We seek the strain along [0001] under uniaxial stress at which the volume per atom of In2AsP (R3m) comes to 27.16 Å³, within 0.01 Å³. Each run is a calculation with r2SCAN in VASP. Calculations can be run only at the settings -1, -0.5, 0, +0.5 and +1 %.

At -0.5 %, the calculation yields 27.01 Å³.

The current value is too low. Since stretching a crystal usually gives it more volume, the setting should move accordingly. The next run uses 0 %. Its value is 27.09 Å³.

A linear estimate from the last two runs puts the target near +0.44 %. We run at +0.5 %, the closest available setting, and obtain 27.16 Å³.

This value is close enough to the target of 27.16 Å³. No further run is needed.

All of these runs are collected in the following table. They appear in the order in which they were carried out.

| strain (%) | volume per atom (Å³) |
|---|---|
| -0.5 | 27.01 |
| 0 | 27.09 |
| 0.5 | 27.16 |